For NbAlO4 (Cmmm), the strain along [001] under uniaxial stress is varied until the volume per atom equals 10.737 Å³ within 0.006 Å³. Each run uses PBE in SIESTA. The available settings are restricted to 0, +1, +2 and +3 %.

The search starts at 0 %, which gives 10.622 Å³. So far the result is too low. It is known that stretching a crystal usually gives it more volume. The next setting is therefore +2 %, and it yields 10.697 Å³. Fitting a straight line to the last two results puts the target near +3.1 %. The run is made at +3 %, the nearest available setting, and gives 10.734 Å³. This is within the tolerance of the target, and the search stops after three runs.

The table below lists all runs described above in the order in which they were carried out.

```
strain (%)	volume per atom (Å³)
0	10.622
2	10.697
3	10.734
```